Target: minimum direct gap of BN (R3m) equal to 5.93 eV, within 0.03 eV. The number of layers needed is found from HSE06@PBE calculations in GPAW. The calculations used structures previously relaxed with rev-vdW-DF2. No settings other than 1, 2, 3 and 5 layers can be run.

A first run at 1 layer gives 6.14 eV.

The first run was made at an end of the available range and gave a value that was too high, so only settings on one side remain. 3 layers was run next and gave 5.81 eV.

The target lies between the results at 1 layer and 3 layers, so 2 layers is taken next. It gives 5.95 eV.

This falls within the tolerance, so no further settings were tried.